For BN (P6_3/mmc), we search for the strain along [1-100] under uniaxial stress that brings the mean nearest-neighbour distance to 1.460 Å within 0.001 Å. Each run is a rev-vdW-DF2 calculation in Quantum ESPRESSO 7.5. For this question the available settings are 0, +1.2, +2.4 and +3.6 %. Intermediate values cannot be run.

At +2.4 %, the first calculation gives 1.457 Å. The result so far is too low, and stretching a crystal usually moves its atoms apart. On that basis the search continues with +3.6 %, which returns 1.461 Å. With this result inside the tolerance, the search is complete. It took two runs in total.